Which of 12 crystals that contain aluminium has a formation energy of -0.681 eV/atom, within 0.100 eV/atom? The formation energy is calculated with r2SCAN in the unnamed code, one candidate at a time. The following values of mean nearest-neighbour distance come from earlier calculations on the candidates.

| candidate | mean nearest-neighbour distance (Å) |
|---|---|
| AlN (wurtzite) | 1.89 |
| Al3GaGeSb2Te (Cm) | 2.54 |
| YAlGaInO6 (R3) | 1.97 |
| ScAl2Cu3O6 (C2/m) | 1.88 |
| Al2InSbAs2 (P3m1) | 2.55 |
| Al5AsP4 (Imm2) | 2.38 |
| V2AlFe3 (P4/mmm) | 2.44 |
| TaAl2 (P6_222) | 2.71 |
| Al2In2BiP3 (Amm2) | 2.48 |
| TiAlCu2 (P4mm) | 2.54 |
| La2AlBiO6 (Fm-3m) | 2.11 |
| Nb3Al5Co4 (Pm) | 2.60 |

The candidates are crystals that contain aluminium. Earlier results for crystals that contain aluminium indicate that a larger mean nearest-neighbour distance mostly comes with a higher formation energy, and this guides which candidate is tried.

The search begins with Nb3Al5Co4, whose formation energy comes out at -0.187 eV/atom.

Too high: the search moves to a smaller mean nearest-neighbour distance, choosing Al2In2BiP3 (2.48 Å). The result is -0.323 eV/atom.

A linear estimate through the last two points gives a mean nearest-neighbour distance of about 2.16 Å, so La2AlBiO6, at 2.11 Å, is next. It yields -2.674 eV/atom.

Linear estimate: a mean nearest-neighbour distance of about 2.42 Å. The nearest remaining candidate, V2AlFe3 (2.44 Å), gives -0.135 eV/atom.

The last two results, joined by a straight line, point to a mean nearest-neighbour distance of about 2.37 Å. Of the remaining crystals, Al5AsP4 (2.38 Å) is nearest, with -0.722 eV/atom.

This crystal is the one that was looked for. No further candidates are checked.